The target is a mean nearest-neighbour distance of 1.99 Å with a tolerance of 0.03 Å, among 10 crystals of space group R3m. Calculations use PET-OMat-S in UPET, one candidate at a time. The candidates and their known mean atomic masses:

| candidate | mean atomic mass (u) |
|---|---|
| Ga3B2P5 | 39 |
| Sn4PbTe2S3 | 103 |
| Cd5Se2S3 | 82 |
| AlGaB3N5 | 20 |
| NbVSiN | 46 |
| ZnIrP2 | 80 |
| Mn2TeS | 67 |
| In5Sb4As | 114 |
| Ga4InBi5 | 144 |
| Al7Sb2As2P3 | 48 |

The choice follows a trend from earlier results for crystals of space group R3m: where the mean atomic mass is higher, the mean nearest-neighbour distance is mostly larger as well.

The search starts with Al7Sb2As2P3, which yields 2.46 Å.

The value is too high. Moving to a lower mean atomic mass, we take AlGaB3N5, whose mean atomic mass is 20 u, and obtain 1.63 Å.

A linear estimate from the last two results places the target near a mean atomic mass of 32 u. The closest candidate left is Ga3B2P5, at 39 u, which yields 2.15 Å.

The search is complete without a hit. Its guiding rule, applied to the results, places the mean atomic mass of the wanted crystal between 20 u and 39 u. All untried candidates fall outside this window. The closest value, 2.15 Å, was found for Ga3B2P5.